The aim is to find the biaxial strain in the (0001) plane at which NiPtF6 (R-3) reaches a strain normal to the plane of -1.451 %, to within 0.100 %. We use LDA calculations, run in Quantum ESPRESSO. We can only run the calculation at -1.5, -0.75, +0.75 and +1.5 %.

Our first run is at -0.75 % and gives 0.731 %. The value so far is too high. Since a crystal that is stretched in a plane usually gets thinner across it, the next setting to try is +0.75 %, which gave -0.730 %.

Drawing a straight line through the last two results puts the target at about +1.49 %. We run at +1.5 %, the closest setting available, and get -1.436 %. That is within the tolerance, so the search stops here.